Which of the crystals of space group P-3m1 has the wanted elastic constant C13

Which of 16 crystals of space group P-3m1 has an elastic constant C13 of 125.6 GPa, within 5.0 GPa? The elastic constant C13 is calculated with MACE-MPA-0 in MACE 0.3.16, one candidate at a time.

Previous work has computed the volume per atom for each candidate. The table collects these values.

| candidate | volume per atom (Å³) |
|---|---|
| YbLuAl2O6 | 11.6 |
| RbAg3O2 | 25.0 |
| GdMn2Sb2 | 24.5 |
| YGa2N3 | 11.3 |
| Ag3IBr2 | 26.4 |
| MgHfIn2O6 | 13.0 |
| Ba3CaRu2S9 | 24.4 |
| Fe5Ni | 11.8 |
| Hf3C2N | 12.2 |
| LuY2N3 | 14.4 |
| YGaCu2O4 | 13.8 |
| LaGa2BiO6 | 14.2 |
| Sc2O3 | 11.3 |
| GdLuO3 | 13.5 |
| Zr2NbO6 | 11.1 |
| SrCd2As2 | 26.5 |

In earlier results for crystals of space group P-3m1, those with a larger volume per atom mostly had a lower elastic constant C13. This rule shapes which candidate comes next. The search opens with LuY2N3. Its elastic constant C13 is 74.0 GPa. This is below the target. A candidate with a smaller volume per atom should help, and Zr2NbO6 has one, at 11.1 Å³. Its result is 219.9 GPa. By a linear estimate, the target sits at a volume per atom of about 13.2 Å³. The best match left is MgHfIn2O6, whose volume per atom is 13.0 Å³. The calculation gives 126.6 GPa. This crystal matches 125.6 GPa closely enough. The search is over.